The aim is to find the biaxial strain in the (001) plane that brings the mean nearest-neighbour distance of Ba2ZrRuO6 (Fm-3m) to 2.211 Å, within 0.002 Å. Each run is a PBE calculation in SIESTA 5.4.2. For reference, the available settings are -3, -2, -1 and 0 %, and no others.

A first run is made at -1 %. The result is 2.194 Å. So far the result is too low, and stretching a crystal usually moves its atoms apart. The search therefore continues with 0 %, and the value becomes 2.210 Å. The result meets the target within the tolerance, which ends the search after two runs.